# Screening of crystals that contain molybdenum for a target formation energy

From 13 crystals that contain molybdenum, a crystal with a formation energy of -0.2848 eV/atom, within 0.0400 eV/atom, was sought. Each candidate was calculated individually with r2SCAN+rVV10 in the unnamed plane-wave code. The table below gives the volume per atom for each candidate, as obtained in previous calculations.

\begin{tabular}{lr}
\hline
candidate & volume per atom (Å³) \\
\hline
TiMo3Te8 (P-6m2) & 26.20 \\
MoPbO4 (I4\_1/a) & 14.69 \\
Mo4Te3Se3S2 (P3m1) & 21.68 \\
TiMoTe4 (P-6m2) & 26.72 \\
WMo2Te2Se2S2 (P3m1) & 21.89 \\
ZrMoSe4 (P-6m2) & 22.99 \\
NbMoTe4 (Cm) & 26.08 \\
MoTe2 (P-6m2) & 26.56 \\
TiMo3Se8 (P-6m2) & 21.01 \\
WMoTe4 (Cmm2) & 26.31 \\
WMoTe4 (Cm) & 25.87 \\
MoTe2 (P6\_3/mmc) & 25.68 \\
TiMo3S8 (P-6m2) & 18.34 \\
\hline
\end{tabular}

Among crystals that contain molybdenum, earlier results showed that the formation energy was mostly higher where the volume per atom was larger, and candidates were chosen accordingly.

A first calculation for WMoTe4 (Cmm2) yielded a formation energy of -0.1849 eV/atom. Since the value exceeded the target, the next candidate had a smaller volume per atom. This was MoTe2 (P6_3/mmc) (25.68 Å³), which gave -0.3061 eV/atom. This crystal met the requirement, and the search ended after two runs.